We determine, with PET-OMAD-S in UPET, the shear strain between [001] and [100] at which Si7Ge8Sn (P-4m2) attains a mean nearest-neighbour distance of 2.4104 Å to within 0.0009 Å. The accessible settings are restricted to 0, +1.5, +3 and +4.5 %.

The first run, at 0 %, gives 2.4163 Å. An end setting was tried first, and its result exceeded the target. Settings on one side are left, so +3 % is run next, yielding 2.4045 Å.

The last two results, joined by a straight line, meet the target near +1.5 %. At +1.5 %, the closest available setting, the value is 2.4104 Å. With this result within tolerance, the search for 2.4104 Å ends.